Target: a maximum zone-centre phonon frequency without LO shift of 332 cm⁻¹, within 7 cm⁻¹, among 14 crystals that contain platinum. Candidates are calculated one at a time with rev-vdW-DF2 in CP2K. The mean nearest-neighbour distance of each candidate is known from earlier calculations:

| candidate | structure | mean nearest-neighbour distance (Å) |
|---|---|---|
| PtMoS4 | C2/m | 2.420 |
| Ti2PtMo | Heusler | 2.710 |
| PtSnS4 | P-3m1 | 2.510 |
| TaPtSnS6 | P3m1 | 2.494 |
| ZnPt2Sn | F-43m | 2.820 |
| YPt3 | Cu3Au type | 2.902 |
| TaPt2 | I4/mmm | 2.746 |
| PtWTe4 | P2/m | 2.744 |
| Pt2SnS6 | P-31m | 2.433 |
| PtMoSe4 | C2/m | 2.557 |
| PtSnS4 | P3m1 | 2.514 |
| ZnPt3 | Cu3Au type | 2.769 |
| CaPt2 | cubic Laves | 2.870 |
| PtSnSe2S2 | P-3m1 | 2.586 |

Among crystals that contain platinum, a larger mean nearest-neighbour distance mostly goes with a lower maximum zone-centre phonon frequency without LO shift, according to earlier results. The search uses this. Candidate 1, ZnPt3: maximum zone-centre phonon frequency without LO shift 192 cm⁻¹. That is too low. Next comes a crystal with a smaller mean nearest-neighbour distance: TaPtSnS6, at 2.494 Å. It gives 361 cm⁻¹. The last two results, joined by a straight line, place the target near a mean nearest-neighbour distance of 2.541 Å. PtMoSe4, with 2.557 Å, is closest of those left. Result: 236 cm⁻¹. Linear estimate: target at mean nearest-neighbour distance ≈ 2.509 Å. The closest remaining candidate, PtSnS4 (P-3m1) at 2.510 Å, gives 338 cm⁻¹. This crystal satisfies the search for 332 cm⁻¹. Total: four runs.